Among 12 crystals that contain tin, I searched for one whose maximum zone-centre phonon frequency without LO shift is 1088.6 cm⁻¹ to within 20.0 cm⁻¹. Each candidate was calculated separately with MACE-MPA-0+D3(BJ) in MACE.

From earlier calculations I already have the mean nearest-neighbour distance for every candidate, as shown in the following table.

| candidate | structure | mean nearest-neighbour distance (Å) |
|---|---|---|
| CdSnO3 | R32 | 2.12 |
| Sr2HfSnO6 | I4/m | 2.17 |
| SnCO4 | I-4 | 1.50 |
| ZnSn3O4 | I4mm | 2.09 |
| ZnCd2SnO4 | Pm | 2.07 |
| SnSiO4 | P6_3mc | 1.67 |
| HfSi2SnO8 | P2 | 1.82 |
| Ca2ZrSnO6 | R3m | 2.10 |
| Mg4TiSnO8 | P2/m | 2.01 |
| PtSn3Se3S5 | Pm | 2.54 |
| SnTeO4 | Cmmm | 2.11 |
| ZrSnPb2O6 | Amm2 | 2.15 |

Among crystals that contain tin, earlier results indicate that a larger mean nearest-neighbour distance usually comes with a lower maximum zone-centre phonon frequency without LO shift. This tells me which candidate to try.

Starting candidate: Sr2HfSnO6, result 764.9 cm⁻¹. The result is below the target. Next came HfSi2SnO8, with a smaller mean nearest-neighbour distance of 1.82 Å, which gave 907.5 cm⁻¹. Since the value falls short of the target, I took SnSiO4, whose mean nearest-neighbour distance is smaller at 1.67 Å. The result was 1097.0 cm⁻¹. This crystal is the one I was looking for.